**Finding the biaxial strain in the (100) plane that gives SiGe (Amm2) a chosen mean nearest-neighbour distance**

At what biaxial strain in the (100) plane does the mean nearest-neighbour distance of SiGe (Amm2) come to 2.4095 Å, within 0.0020 Å? I answered this with Tersoff calculations in LAMMPS 22 Jul 2025. Because the available runs cover just -1.2, 0, +1.2 and +2.4 %, the question can only be answered to the resolution of these settings.

A first run was made at 0 %, and the result is 2.3816 Å. It is known that stretching a crystal usually moves its atoms apart. As the result up to this point was too low, this pointed towards +2.4 %, which gave 2.4090 Å. This is close enough to 2.4095 Å to meet the tolerance, and so the search ended.